**Matching a target Debye temperature within crystals that contain carbon**

This entry records a search among 14 crystals that contain carbon for a Debye temperature of 1156.7 K, within 30.0 K. I run LDA in VASP for one candidate at a time.

Below are the candidates with their known mean atomic mass.

| candidate | mean atomic mass (u) |
|---|---|
| SiC (zinc blende) | 20.05 |
| WC (WC type) | 97.93 |
| Hf2CN (P4/mmm) | 95.75 |
| Mg2C (antifluorite) | 20.21 |
| Si7PbC8 (P3m1) | 31.24 |
| Ga2CS (P3m1) | 45.88 |
| Al2CS (P3m1) | 24.51 |
| Si2Pb3C (I-4m2) | 114.96 |
| SnC (zinc blende) | 65.36 |
| Sc3AlC (Pm-3m) | 34.77 |
| Si3SnC4 (P-43m) | 31.38 |
| ZrC (rock salt) | 51.62 |
| SiC (P6_3mc) | 20.05 |
| Mg6SiTe2C (Fm-3m) | 44.11 |

I rely on a trend seen in earlier results for crystals that contain carbon: those with a higher mean atomic mass mostly have a lower Debye temperature. The first run, on Sc3AlC, gives 662.0 K. Too low, so I move to a lower mean atomic mass and pick SiC (P6_3mc) (20.05 u). The result is 1157.8 K. I stopped here, since this crystal fits the target of 1156.7 K.